# Mean nearest-neighbour distance of In2SiGeO7 (Cm) as a function of biaxial strain in the (001) plane

The task is to find the biaxial strain in the (001) plane at which the mean nearest-neighbour distance of In2SiGeO7 (Cm) reaches 1.7707 Å, within 0.0006 Å. MACE-MPA-0 calculations in MACE provide the answer. The available runs cover -1.5, 0, +1.5 and +3 % and no settings in between.

The search begins at +3 %, which gives 1.7824 Å.

The current result is too high, and stretching a crystal usually moves its atoms apart. The search therefore tries 0 % next and obtains 1.7740 Å.

The linear estimate from the last two runs puts the target near −1.2 %. We run the closest setting, −1.5 %, and get 1.7710 Å.

This lies within the tolerance around the target of 1.7707 Å, so the search stops after three runs.